The aim is to identify, among 14 crystals of two elements, a crystal with an effective hole mass within 0.03 mₑ of 0.44 mₑ. The effective hole mass is obtained with GFN1-xTB in tblite 0.8.0 for a single candidate at a time. Previous calculations have established the band gap of all candidates. The values are collected in the table that follows.

| candidate | structure | band gap (eV) |
|---|---|---|
| ZrS2 | P2_1/c | 0.76 |
| BN | wurtzite | 9.66 |
| Ge3C5 | P-43m | 2.38 |
| Si11Sn | Cm | 0.38 |
| GeC | zinc blende | 3.02 |
| Si9Ge5 | Cm | 0.35 |
| BN | zinc blende | 9.76 |
| GeC7 | Cm | 1.79 |
| BAs | zinc blende | 1.25 |
| Si2Ge | I-4m2 | 0.37 |
| SiC7 | P-43m | 4.64 |
| Si3Ge2 | C2/m | 0.31 |
| GeC | R3m | 3.02 |
| SiGe | zinc blende | 0.34 |

The selection is guided by a trend found earlier for crystals of two elements: those with a larger band gap tend to have a larger effective hole mass.

The first calculation concerns BN (wurtzite), and the result is 0.97 mₑ.

Since the value is too high, GeC (zinc blende) is calculated next, its band gap (3.02 eV) being smaller. The result is 0.43 mₑ.

Its value lies within the tolerance, and this crystal is accordingly the one that was sought. The search required two runs.